This report tracks a search for the number of layers that brings the band gap of WS2 (P6_3/mmc) to 1.737 eV within 0.040 eV, using HSE06@PBE in GPAW. Structures come from an earlier relaxation with rev-vdW-DF2. Only the settings 1, 2, 3 and 5 layers are available for runs.

Starting at 2 layers gives 1.967 eV. Too high. One point gives no direction, so the second run is at 3 layers, giving 1.729 eV. The target, 1.737 eV, is met within tolerance. Search complete.